# Matching an effective electron mass specification within crystals of space group C2/m that contain nitrogen

To find which of 10 crystals of space group C2/m that contain nitrogen reaches an effective electron mass of 0.48 mₑ (within 0.01 mₑ), candidates were run one by one with r2SCAN in the unnamed plane-wave code.

Below are the candidates with their minimum direct gap, obtained in earlier calculations.

```
candidate,minimum direct gap (eV)
YSc4AlN6,1.052
Sc2AlN3,0.881
Sc4Al3N7,1.651
Sc4AlN5,1.711
ScInN2,1.849
Y2Sc3AlN6,1.462
Sc4Ga3N7,1.375
YAlGa6N8,0.680
YSc8Ga2InN12,0.915
YAlN2,1.004
```

Guided by earlier results for crystals of space group C2/m that contain nitrogen, where a larger minimum direct gap mostly came with a larger effective electron mass, the search picks candidates accordingly.

Starting with YSc4AlN6 gives an effective electron mass of 0.29 mₑ. With the result too low, the search moves to ScInN2, whose minimum direct gap is 1.849 eV, a larger value. It yields 0.48 mₑ. This is the crystal the search was looking for, so it ends here.